The question was which of 11 crystals that contain oxygen would reach a band gap of 2.389 eV, to within 0.200 eV. To answer it, the band gap was calculated for one candidate after another with r2SCAN, using GPAW. For the geometry, structures that had previously been relaxed with PBE were used.

The table below gives the mean atomic mass of every candidate, which was known before the search.

| candidate | structure | mean atomic mass (u) |
|---|---|---|
| TiO2 | P3_121 | 26.6 |
| ZrHfGe2O8 | I-4m2 | 45.2 |
| SrSnO3 | cubic perovskite | 50.9 |
| AlGaO3 | R3c | 28.9 |
| CsHf2InO6 | P4/mmm | 70.1 |
| LiHf2BiO6 | P4/mmm | 66.9 |
| TaSbO5 | Cmcm | 54.7 |
| AgPbOF | P4/nmm | 87.5 |
| PbTiO3 | P4mm | 60.6 |
| Si3GeO8 | Cmmm | 23.7 |
| LiMoP2O8 | P2_1/c | 24.4 |

Among crystals that contain oxygen, a higher mean atomic mass had mostly come with a smaller band gap in earlier results, so this trend was followed when picking candidates. The first calculation was for AgPbOF, and the result was 1.267 eV. Because the result was too low, the search turned to a lower mean atomic mass. CsHf2InO6, with a mean atomic mass of 70.1 u, gave 0.530 eV. For CsHf2InO6, the result went the wrong way, against the rule of thumb. The mean atomic mass was therefore not the whole story, and the search continued. To bring the value up, a candidate with a lower mean atomic mass was needed. The choice was ZrHfGe2O8, at 45.2 u, and its result was 4.779 eV. The last two results, joined by a straight line, pointed to a mean atomic mass of about 59.2 u. The next candidate was therefore PbTiO3, with 60.6 u, and it gave 2.292 eV. This met the target: PbTiO3 gave 2.292 eV, and four runs had been needed in total.